The task is to find the strain along [0001] under uniaxial stress at which CuPt (R-3m) has a density of 15.400 g/cm³. A result within 0.010 g/cm³ counts. We use MEAM in LAMMPS 22 Jul 2025. Keep in mind that we cannot pick any setting we like. Runs exist for -1, 0, +1 and +2 % and nothing else.

The first run is at 0 %. It gives 15.541 g/cm³. So far the value is too high. Since stretching a crystal usually lowers its density, the search moves to +2 %. That run gives 15.398 g/cm³.

That is within the tolerance, so the search ends. Between the runs, interpolation places exactly 15.400 g/cm³ near +1.97 %.